Among 11 crystals of space group C2/c that contain fluorine, we look for one whose volume per atom equals 11.5 Å³, within 0.2 Å³, calculating one candidate after another with PBE+U in VASP. We already know the mean atomic mass of each candidate. The values follow.

```
candidate  mean atomic mass (u)
NbCoO2F2                     37
Cs2V2O5F2                    44
MnAg2F5                      46
CrCu3F7                      34
LiVOF2                       22
V2TlPbF9                     53
CsV2F7                       37
VCoF5                        29
FeBiO2F2                     56
VZnF5                        30
CoSO4F                       25
```

Among crystals of space group C2/c that contain fluorine, a higher mean atomic mass mostly goes with a larger volume per atom, according to earlier results. The search uses this to choose among the candidates. For the first candidate, CoSO4F, the calculation yields a volume per atom of 12.4 Å³. This is too high, so the next candidate has a lower mean atomic mass: LiVOF2, at 22 u. It gives 11.4 Å³. This crystal is the one the search looks for, so the search ends here.